### Biaxial strain in the (0001) plane as a handle on the density of AlCuTe2 (P3m1)

What we want is the biaxial strain in the (0001) plane at which AlCuTe2 (P3m1) has a density of 5.30 g/cm³, give or take 0.01 g/cm³. To find it, we run PBEsol calculations in VASP 6.6.1. Before guessing, remember that the setting can only be -3, -2, -1 and 0 %, because those are the runs we are able to do.

Our first run is at -3 %, and it returns 5.53 g/cm³. We are too high at this point. The physics helps here: stretching a crystal usually lowers its density. So we move to -1 %, and that gives 5.38 g/cm³.

A straight line through the last two runs hits the target at about +0.1 %. The nearest available setting is 0 %, and there we get 5.30 g/cm³. So we are within the tolerance of the target and can stop here.